**In8SbAsP6 (Cm): share of In replaced by Ga needed for a given lattice parameter c**

At which share of In replaced by Ga does the lattice parameter c of In8SbAsP6 (Cm) reach 7.0868 Å, within 0.0200 Å? MACE-MPA-0 calculations in MACE answer this. Calculations are available only at 0, 25, 62.5, 75 and 100 %.

A first calculation at 25 % yields 7.3168 Å. This is too high, and one run does not show which way to go, so a second run is made at 62.5 %. It gives 7.1223 Å.

By linear estimate from the last two runs, the target lies near 69 %. The run at 75 %, the closest setting available, gives 7.0457 Å. The target of 7.0868 Å lies between the results for 62.5 % and 75 %, which are neighbouring settings, but neither result is within the tolerance. The closest is 62.5 %, with 7.1223 Å. A straight line between the two results reaches the target at about 68 %.